We look for the share of In replaced by Al at which Ga3InN4 (P3m1) has a lattice parameter a of 3.21 Å. A difference of 0.01 Å is allowed. The runs use PET-OMat-S+D3(BJ) in UPET 0.3.1. Only a fixed set of settings can be used. These are 0, 33.3, 66.7 and 100 %.

We start at 33.3 %. The result is 3.25 Å.

This lies above the target. A second run at 100 % shows the direction. It gives 3.17 Å.

The linear estimate from the last two runs is about 67 %. The closest setting we can use is 66.7 %. There the result is 3.21 Å.

The result lies within the tolerance of the target value. We stop.